Sought: the biaxial strain in its plane that gives Ga2Te2ICl (single layer) a minimum direct gap of 1.64 eV, within 0.01 eV. All runs were made with PBEsol in Quantum ESPRESSO. No settings other than 0, +0.75, +1.5 and +3 % were considered in the calculations.

The first run, at 0 %, gives 1.85 eV. A value that was too high was obtained in the first run, which used one of the two extreme settings. The remaining candidates all lay on one side, and +0.75 % was taken next. The result was 1.79 eV. A straight line through the last two runs reaches the target at about +2.62 %. The nearest available setting is +3 %, which gives 1.64 eV. This value lies within the tolerance, so the search was concluded after three runs.

The runs are summarized in the following table in the order in which they were made.

| strain (%) | minimum direct gap (eV) |
|---|---|
| 0 | 1.85 |
| 0.75 | 1.79 |
| 3 | 1.64 |